Here there are 13 crystals that contain gallium, and the goal is the one whose shear modulus comes to 9.62 GPa, within 2.00 GPa. Each candidate is calculated separately with MACE-MPA-0, using MACE 0.3.16.

The earlier calculations give us the mean nearest-neighbour distance of every candidate, as the table shows:

| candidate | structure | mean nearest-neighbour distance (Å) |
|---|---|---|
| AlGaS3 | R32 | 2.4056 |
| Ga4B2SbAsP4 | C222 | 2.2448 |
| Sc3Ga4InO12 | C2/m | 1.9908 |
| AlGa3Sb2As2 | Amm2 | 2.5521 |
| Sc2Zn2AlGaO8 | Pm | 1.9587 |
| NaGa2Cd | Heusler | 3.0414 |
| Ga4As3P | P-43m | 2.4301 |
| Ca2GaAuO4 | P4/mmm | 2.1973 |
| ScGaCu2O4 | C2/m | 1.9072 |
| Al2Ga2PN3 | Cm | 1.9887 |
| GaTlTeSe | C2 | 2.7185 |
| Mg3GaInO6 | R3m | 1.9941 |
| GaIn5As5P | P3m1 | 2.6211 |

Earlier results for crystals that contain gallium show that a larger mean nearest-neighbour distance mostly goes with a lower shear modulus, and we use that to pick the next candidate. The first candidate is Ca2GaAuO4, with a shear modulus of 33.38 GPa. We're above the target, so we pick GaIn5As5P, whose mean nearest-neighbour distance of 2.6211 Å is larger. That gives 22.28 GPa. The result is too high, so a crystal with a larger mean nearest-neighbour distance comes next: GaTlTeSe, with a mean nearest-neighbour distance of 2.7185 Å. It gives 8.26 GPa. So this is the crystal we were looking for.